Finding the pressure that gives SiTeO4 (Cmmm) a target lattice parameter b

For SiTeO4 (Cmmm), the pressure is varied until the lattice parameter b comes to 6.5097 Å within 0.0100 Å. Runs use VASP 6.6.1 with PBE. Calculations can be run at 0, 5, 10, 15 and 20 GPa and at no other settings.

A first run at 15 GPa yields 6.5631 Å.

It is known that pressure usually shortens the lattice parameters. As the value so far is too high, 20 GPa is chosen next and yields 6.5126 Å.

With this result inside the tolerance, the search for 6.5097 Å is complete.